Selecting among crystals that contain sulfur by density

A density of 6.93 g/cm³, to within 0.10 g/cm³, is sought among 12 crystals that contain sulfur. Each candidate in turn is calculated with PET-OMAD-S in UPET. For every candidate, the mean atomic mass is known in advance:

| candidate | mean atomic mass (u) |
|---|---|
| Cd2Pb2TeSe2S (Pc) | 119.60 |
| KLiS (P4/nmm) | 26.03 |
| Li2Bi2Se3S (Imm2) | 87.60 |
| GeSnCS (R3m) | 58.85 |
| Sc4SN3 (Pm-3m) | 31.74 |
| CdHgSnSe2S2 (C2) | 93.40 |
| Lu3ZrS4 (Pm-3m) | 93.05 |
| MgHg2SeS2 (P3m1) | 94.76 |
| Ge3SnS4 (Cmmm) | 58.10 |
| Ag3AsS4 (I-42m) | 65.85 |
| Ga2Tl2Te2SeS (Pm) | 114.30 |
| YSnSbS4 (I-4m2) | 65.37 |

The choice is guided by earlier results for crystals that contain sulfur: within that group, those with a higher mean atomic mass mostly show a higher density.

The first candidate is KLiS, with a density of 2.06 g/cm³. Too low, so the search moves to a higher mean atomic mass. Ga2Tl2Te2SeS, at 114.30 u, yields 7.00 g/cm³. The crystal sought has therefore been found, after two runs.